## Dependence of the lattice parameter c of NbBiTe4 (Pmn2_1) on share of Te replaced by Se

The question addressed was at what share of Te replaced by Se the lattice parameter c of NbBiTe4 (Pmn2_1) would be 12.55 Å, with a tolerance of 0.04 Å. It was answered by a series of LDA calculations in SIESTA 5.4.2. The calculations were restricted to 0, 25, 62.5, 87.5 and 100 %, and no other settings were available.

Starting at 100 %, the calculation gave a value of 11.74 Å. Because the opening run sat at an extreme of the range and its result fell short of the target, the search continued from the one side left open. Setting 87.5 % was tried next and yielded 12.04 Å. Drawing a straight line through the two most recent results gave an estimate of about 66 %. At 62.5 %, the nearest setting available, the value was 12.33 Å. The last step had gone in the right direction but not far enough, so the next run was made further on, at 0 %. It gave 12.63 Å. A straight line through the last two results reached the target at about 17 %. The nearest available setting was 25 %, which gave 12.54 Å. This value satisfied the tolerance set for the target, and the search finished after five runs in total.

The runs described above are listed below in the order in which they were made.

```
share replaced (%)	c (Å)
100	11.74
87.5	12.04
62.5	12.33
0	12.63
25	12.54
```